I looked for the share of Si replaced by Ga that gives Zr2TiPdSi4 (Pm) a lattice parameter b of 3.70 Å, allowing 0.01 Å either way. The calculations use r2SCAN in VASP. The available runs cover 0, 6.25, 12.5 and 25 % and nothing in between.

Starting at 25 %, I obtain 3.77 Å. My first run used a setting at one end of the available range, and the value came out too high. That left only the settings on one side. I ran 6.25 % next, and it gave 3.73 Å. Right direction, but not far enough. At 0 % the result is 3.70 Å. That is within the tolerance, so I ended the search here after three runs.

Below is the full set of runs mentioned above, from first to last.

| share replaced (%) | b (Å) |
|---|---|
| 25 | 3.77 |
| 6.25 | 3.73 |
| 0 | 3.70 |